Finding the share of Th replaced by Y that gives ThP2 (Pnma) a set lattice parameter b

Find, with PET-OMat-S in UPET, the share of Th replaced by Y that gives ThP2 (Pnma) a lattice parameter b of 3.5941 Å within 0.0100 Å. Only the settings 0, 25, 50, 75 and 100 % are available for runs.

Start at 0 %, which gives 3.8415 Å. With the extreme setting the value is too high, which leaves settings on one side only. 50 % comes next and gives 3.7684 Å. Not far enough yet. Further on, at 100 %, the result is 3.5988 Å. This is within the tolerance of the target, so the search ends.